Which of 10 crystals that contain gallium has a band gap of 1.8 eV, within 0.1 eV? The band gap is calculated with LDA in GPAW, one candidate at a time. The structures were relaxed with a different method, PBEsol, before these calculations. The mean atomic mass of every candidate is known beforehand:

| candidate | structure | mean atomic mass (u) |
|---|---|---|
| NaGaS2 | I-42d | 39 |
| Ga3Au | Amm2 | 102 |
| Ga3AsPN | Imm2 | 55 |
| AlGaIn2O6 | P-6m2 | 42 |
| GaAl3As4 | Amm2 | 56 |
| Ga2FeCo | P4/mmm | 64 |
| YGa2InO6 | P-3m1 | 44 |
| Zr2GaFe3 | P6_3/mmc | 70 |
| GaAsN2 | P3m1 | 43 |
| Ga5InP6 | Pmm2 | 54 |

Among crystals that contain gallium, a higher mean atomic mass mostly goes with a smaller band gap, according to earlier results. The search uses this as a guide.

For a start, GaAsN2 is taken. Its band gap is 0.0 eV. That is too low, so the next candidate has a lower mean atomic mass: NaGaS2, with 39 u. It gives 2.4 eV. A straight line through the last two results puts the target at a mean atomic mass of about 40 u. Of the remaining candidates, AlGaIn2O6 comes nearest, with 42 u, and gives 1.8 eV. This crystal meets the target, which ends the search after three runs.